Target electron affinity 4.932 eV, tolerance 0.070 eV, among 11 films with (010) faces. Calculations one candidate at a time, PBEsol in GPAW. Structures: relaxed with LDA before these calculations.

Earlier calculations give the following band gap for the candidates.

```
candidate       crystal structure                     film  band gap (eV)
ZnHg2Te3(010)                   –  13 Å, Te at the surface           0.72
Ge2Sb2Se5(010)                 Cm                   11.2 Å           0.47
ZnHg2Te2S(010)                  –   13 Å, S at the surface           0.31
Sb4Te3S3(010)                C2/m                    8.2 Å           0.76
Ga3AlAs4(010)                  Cm                    9.9 Å           1.32
ScInCu2O4(010)               C2/m                    8.1 Å           0.83
Ta2O5(010)                   Cmmm                   19.3 Å           0.71
Si2N2O(010)                Cmc2_1                   11.0 Å           3.25
Si2GeN4(010)               P2_1/m                    7.4 Å           0.99
HfSnS3(010)                  Pnma                    7.4 Å           1.49
SrLiSb(010)                  Pnma                    7.1 Å           1.16
```

The choice of candidate relies on earlier results for films with (010) faces, in which a larger band gap mostly came with a smaller electron affinity.

First run on Si2GeN4(010): 4.644 eV. Since the value is below the target, Ta2O5(010) follows, with its smaller band gap of 0.71 eV. It gives 4.923 eV. With 4.923 eV, Ta2O5(010) meets the target. Runs made: two runs.